The strain along [110] under uniaxial stress required for the minimum direct gap of ScInN2 (P4/mmm) to reach 1.66 eV, within a tolerance of 0.01 eV, is located by a series of HSE06 runs in VASP. Prior to these calculations, all structures were relaxed with PBE. No settings other than 0, +1.2, +2.4 and +3.6 % were available for the calculations.

An initial run at 0 % yields 1.84 eV.

The value from the first run at an extreme setting was found to be too high, which left settings on one side only. +2.4 % was taken next and gave 1.72 eV.

Linear estimation based on the last two runs gives a setting of about +3.6 %. The run at +3.6 %, the closest available, results in 1.66 eV.

The tolerance is therefore satisfied, and the search was completed after three runs.